A crystal with a density of 5.0 g/cm³, to within 0.1 g/cm³, is to be found among 11 crystals that contain yttrium. Each candidate is calculated in turn with PBE in VASP.

The candidates are listed below together with their known mean atomic mass.

```
candidate,mean atomic mass (u)
YGaS (P4_2/mmc),63.6
Y4F3 (P-42m),58.9
YTaP2 (P-6m2),83.0
Y2Ga (Pn-3m),82.5
YSe3 (I4/mmm),81.5
LuYAs2 (P4/mmm),103.4
Y2TiB3 (P6/mmm),43.0
Y2Ir (P6/mmm),123.3
Y2GeS4 (spinel),54.1
Y3V (Fm-3m),79.4
YNbTl (P4/mmm),128.7
```

The choice was guided by earlier results for crystals that contain yttrium, in which the density is mostly higher where the mean atomic mass is higher.

1. The search begins with YGaS, which gives 4.7 g/cm³.
2. The last value lies below the target. Moving to a higher mean atomic mass, Y3V (79.4 u) is calculated, and 5.0 g/cm³ is obtained.

The target 5.0 g/cm³ is thereby met, so this crystal was taken as the one looked for.